This section asks which biaxial strain in the (001) plane gives PbZrO3 (Amm2) a minimum direct gap of 2.85 eV, within 0.01 eV. Each run is a PBEsol calculation in Quantum ESPRESSO. We can run calculations at 0, +1, +2 and +3 %, and at no other settings.

We start at +3 %, which gives 2.76 eV. With the first run already at an end of the range and its value too low, there was just one direction left to go. Moving that way to +1 % gave 2.82 eV. From a linear estimate based on the last two runs, the target lies at about 0.0 %. Running at 0 %, the nearest available setting, yields 2.85 eV. With the result inside the tolerance around the target of 2.85 eV, the search is complete.